We sought the strain along [001] under uniaxial stress at which the volume per atom of CoMoSi (Amm2) reaches 12.04 Å³, within 0.01 Å³, using PET-OMAD-S calculations in UPET. Runs can be carried out only at 0, +0.5, +1 and +1.5 %, with no intermediate settings.

A first calculation at 0 % gives a value of 12.01 Å³.

It is known that stretching a crystal usually gives it more volume. As the value reached so far is too low, the search moves to the side this points to, where +0.5 % gives 12.04 Å³. With this result inside the tolerance, the search stops, having taken two runs in total.